We look for the biaxial strain in the (110) plane that brings the in-plane stress of LuRu3C (Pm-3m) to 5.24 GPa (tolerance 1.00 GPa), calculating with PBEsol in VASP. Runs are only possible at the settings -2.4, -1.2, +1.2 and +2.4 %.

The search begins at -1.2 %, with a result of -6.08 GPa. The value so far is too low. Since more stretching needs more tensile stress, the next setting is +1.2 %, which gives 5.52 GPa. This is within the tolerance, so the search ends. The runs suggest, by interpolation, that exactly 5.24 GPa lies at about +1.14 %.